A volume per atom target and a screen of crystals of three elements

Which of these 8 crystals of three elements has a volume per atom of 13.583 Å³, give or take 0.800 Å³? One candidate at a time, PBEsol calculations in VASP 6.6.1 answer that.

Below is the mean atomic mass of each candidate, which is known in advance.

| candidate | mean atomic mass (u) |
|---|---|
| GeAsO3 (Fm-3m) | 39.11 |
| MoPN3 (Amm2) | 33.79 |
| MgGeSb2 (I-42d) | 85.11 |
| RbInBr4 (P2_1/c) | 86.65 |
| MnCoO3 (R-3) | 32.37 |
| Pb2NCl (P-4m2) | 115.96 |
| Ti2NiSi (I-4m2) | 45.63 |
| In2CuP (Cmcm) | 81.04 |

For crystals of three elements, earlier results suggest that a higher mean atomic mass usually comes with a larger volume per atom, so the choice follows that trend.

A first run on RbInBr4 yields 34.195 Å³. Too high. Moving to a lower mean atomic mass, the next candidate is MnCoO3 at 32.37 u, giving 9.128 Å³. Drawing a straight line through the last two points, the target sits near a mean atomic mass of 42.02 u. The closest remaining candidate is GeAsO3 at 39.11 u, which gives 11.530 Å³. The last two results, joined by a straight line, reach the target at a mean atomic mass of about 44.87 u. So next is Ti2NiSi, with 45.63 u, giving 13.555 Å³. This crystal matches 13.583 Å³ within tolerance, which ends the search.